For Al2Ga3InAs6 (P31m), the shear modulus should be 80.50 GPa, within 3.00 GPa. Which share of As replaced by N gives this? PBEsol calculations in the unnamed plane-wave code are used to find out. The available settings are 33.3, 66.7, 83.3 and 100 %, and no others.

The first run is at 66.7 %. It gives 66.83 GPa.
Too low, and one run gives no direction. A second run follows at 33.3 %. It gives 48.03 GPa.
From the last two runs, a straight line puts the target at about 91 %. The nearest setting is 83.3 %. There we get 80.90 GPa.
This is within the tolerance of the target value. We stop here after three runs.